**Search for the share of Pt replaced by Pd that gives PtGe (Pnma) a target density**

The question is at which share of Pt replaced by Pd the density of PtGe (Pnma) reaches 11.0 g/cm³, within 0.2 g/cm³. Calculations with SevenNet-0 in SevenNet answer it. No runs can be made at settings other than 0, 25, 50, 75 and 100 %.

At 100 %, the first run gives 8.9 g/cm³. Step one took the extreme setting. The value came out too low. This leaves settings on a single side. 75 % is chosen next. The result is 10.0 g/cm³. Drawing a straight line through the last two runs puts the target at about 52 %. The run is made at 50 %, as close as possible. It gives 11.1 g/cm³. The condition is fulfilled. No further runs are needed.